## Poisson's ratio of MgB2 (P6/mmm) as a function of share of Mg replaced by Sc

The share of Mg replaced by Sc at which MgB2 (P6/mmm) has a Poisson's ratio of 0.1752 (tolerance 0.0030) is determined from a series of PET-OMAD-S calculations with UPET 0.3.1. Calculations are available only at 0, 25, 50, 75 and 100 %.

Run 1: 75 %, result 0.1244. This is too low. The direction of the dependence is not yet known, so a second run is made at 50 %. It gives 0.1448.

The last step went in the right direction but not far enough. The next run, at 25 %, gives 0.1698. The value moved toward the target without reaching it, so the setting is taken further, to 0 %. Result: 0.1849. Neither 0 % nor 25 % gives a result within the tolerance, although the target 0.1752 lies between their results and no setting lies between them. The better of the two is 25 %, at 0.1698. The linear estimate for the target is about 16 %.